This search covers 11 films that contain oxygen. The goal is a density of states near the Fermi level of 0.68 states/eV per atom within 0.02 states/eV per atom, and we calculate candidates one at a time using PBE in SIESTA.

Below is the mean nearest-neighbour distance of each candidate, as found in earlier calculations.

| candidate | crystal structure | film | mean nearest-neighbour distance (Å) |
|---|---|---|---|
| Ti8Ni2O5(10-11) | – | 11 Å, Ni at the surface | 2.070 |
| Ti2O(11-20) | CdI2 type | 8.9 Å | 2.060 |
| BaSrCuO3(010) | Imm2 | 6.0 Å | 2.174 |
| SrCu2O3(100) | Cmmm | 6.0 Å | 2.039 |
| TiNbO4(100) | Cmmm | 6.6 Å | 1.918 |
| IrO2(110) | rutile | 9.5 Å | 1.971 |
| Sc2S2O(0001) | – | 7 Å, S at the surface | 2.332 |
| VO2(001) | P4_2/mnm | 5.7 Å | 1.785 |
| CuO(101) | P4_2/mmc | 12.6 Å | 1.920 |
| Tl2CO(11-20) | P3m1 | 5.8 Å | 2.283 |
| Ba2PdO3(100) | – | 10 Å, Ba at the surface | 2.214 |

For films that contain oxygen, earlier calculations suggest that the mean nearest-neighbour distance and the density of states near the Fermi level tend to move in opposite directions: a larger mean nearest-neighbour distance mostly means a lower density of states near the Fermi level. That guides which candidate to try.

The search begins with Tl2CO(11-20). Its density of states near the Fermi level is 0.33 states/eV per atom.

That is too low, so a crystal with a smaller mean nearest-neighbour distance is next: IrO2(110), whose mean nearest-neighbour distance is 1.971 Å. It gives 0.69 states/eV per atom.

That fits the target of 0.68 states/eV per atom, so this crystal is the answer.